Adjustment of strain along [111] under uniaxial stress for a prescribed uniaxial stress of GaP (zinc blende)

Calculations with PET-OMat-S in UPET 0.3.1 were used to determine the strain along [111] under uniaxial stress at which the uniaxial stress of GaP (zinc blende) reaches 2.87 GPa, within 0.30 GPa. No settings other than -2, -1, +1 and +2 % were considered in the calculations.

At +1 %, the first run yields 1.43 GPa.

The next run used +2 %, which gave 2.85 GPa. This setting was chosen on the side indicated by physics, since more stretching needs more tensile stress and the preceding value was too low. The deviation from the target is within the tolerance. The search was therefore closed.